### Searching for a wanted change in volume per atom across lanthanum-doped crystals

Among 9 lanthanum-doped crystals, we look for one whose change in volume per atom comes to −0.9 %, allowing 0.2 % either way. We calculate the change in volume per atom with PET-MAD-S 1.6 in UPET, one crystal at a time. For each candidate, the distance to the site's neighbours is already known from earlier calculations. The table that follows lists them.

| candidate | crystal structure | defect | mean distance to neighbours (Å) |
|---|---|---|---|
| SrPt2Si | P6_222 | La-doped, cell of 36 atoms | 3.52 |
| HfB2 | P6/mmm | La-doped, cell of 54 atoms | 2.60 |
| SrSi2 | I4_1/amd | La-doped, cell of 30 atoms | 3.29 |
| Ba3SrS4 | Pm-3m | La-doped, cell of 32 atoms | 2.99 |
| Sr2TiNbO6 | I4/m | La-doped, cell of 30 atoms | 2.79 |
| BaZn2 | Imma | La-doped, cell of 24 atoms | 3.65 |
| MgZnO2 | Cm | La-doped, cell of 24 atoms | 2.27 |
| SrGaGeH | P3m1 | La-doped, cell of 36 atoms | 2.40 |
| Mg2Zn3CdO6 | Cm | La-doped, cell of 36 atoms | 2.27 |

When we choose among the candidates, a pattern from earlier results helps. In lanthanum-doped crystals, those with a larger distance to the site's neighbours mostly have a smaller change in volume per atom.

To begin, we calculate La-doped MgZnO2 and obtain a change in volume per atom of 5.9 %. Since the value exceeds the target, the next candidate should have a larger distance to the site's neighbours. The calculation for La-doped SrSi2, whose distance to the site's neighbours is 3.29 Å, gives −0.8 %. This matches the target of −0.9 %, so this crystal is the one we were looking for. The search took two runs.